Among 13 crystals that contain tellurium, we seek one whose band gap equals 1.46 eV within 0.08 eV. The band gap is computed with rSCAN in GPAW, for a single candidate per run. Structural relaxation was done beforehand, with PBE.

For every candidate, the mean atomic mass is known beforehand. It is given in the following table.

```
candidate,mean atomic mass (u)
Na8TeSeO10 (P1),27.52
InAuTe2 (I4/mcm),141.75
Cd2TeSe (P-4m2),107.85
W3TeO12 (Pmmm),54.44
MgZnTe2 (P3m1),86.22
MgTe2 (Pa-3),93.17
ZnHgTeSe (Pmm2),118.14
NiPdTeS (P3m1),81.19
ScCuTe2 (R-3m),90.93
ZnCd2Te3 (P3m1),112.17
CdTe (zinc blende),120.00
HgPbTeSe (Pmm2),153.59
MgTe (wurtzite),75.95
```

Among crystals that contain tellurium, a higher mean atomic mass mostly goes with a smaller band gap, as earlier results show. We use this to choose which candidate to calculate. The first calculation, for ZnCd2Te3, gives 1.06 eV. That is too low, so a crystal with a lower mean atomic mass is next: MgTe2, with a mean atomic mass of 93.17 u. It gives 1.32 eV. From a linear estimate through the two most recent results, the target should lie at a mean atomic mass of about 82.94 u. The next candidate is NiPdTeS, with 81.19 u, and it gives 0.00 eV. NiPdTeS does not follow the rule of thumb: its result lies further from the target. This shows that the mean atomic mass is not all that matters. The search continues. We are below the target and go to a lower mean atomic mass: the calculation for Na8TeSeO10, with a mean atomic mass of 27.52 u, yields 1.91 eV. Joining the two latest results by a straight line, we expect the target near a mean atomic mass of 40.16 u. We take W3TeO12, whose mean atomic mass of 54.44 u is nearest, and obtain 1.49 eV. That meets the target of 1.46 eV, so the search stops with this crystal.